We looked among 9 crystals of the CsCl type that contain gold for one whose volume per atom came to 19.6 Å³, within 0.3 Å³, calculating one candidate after another with PBE in VASP.

The table gives the mean atomic mass of each candidate, known in advance.

```
candidate	mean atomic mass (u)
CdAu	155
CsAu	165
LiAu	102
MgAu	111
AuW	190
AuRu	149
ZnAu	131
CuAu	130
YAu	143
```

Previous calculations on crystals of the CsCl type that contain gold had shown a tendency for the volume per atom to be larger when the mean atomic mass was higher. That tendency guided which candidate came next.

The search began with AuRu, which gave 15.8 Å³.

The value was too low, pointing to a higher mean atomic mass. The next candidate, CsAu with 165 u, gave 42.0 Å³.

A straight line through the last two results put the target at a mean atomic mass of about 151 u. Of the remaining candidates, CdAu came nearest, with 155 u, and it gave 19.5 Å³.

This crystal met the target, and the search ended there.